Adjusting the biaxial strain in the (0001) plane to bring InCu3O2 (R-3m) to a target in-plane stress

At what biaxial strain in the (0001) plane does the in-plane stress of InCu3O2 (R-3m) reach -1.00 GPa, within 0.09 GPa? To be settled by PET-OMAD-S calculations in UPET. The available settings are -1.6, -0.8, +0.8 and +1.6 %. No runs are possible between or beyond them.

Began at +1.6 % and got 0.80 GPa. +0.8 % next, because the value is too high and more stretching needs more tensile stress. Result: 0.43 GPa. Drawing a straight line through the last two points puts the target near -2.29 %. The closest setting on offer is -1.6 %. Result: -1.01 GPa. The run at -1.6 %, with -1.01 GPa, is close enough to -1.00 GPa. Total: three runs.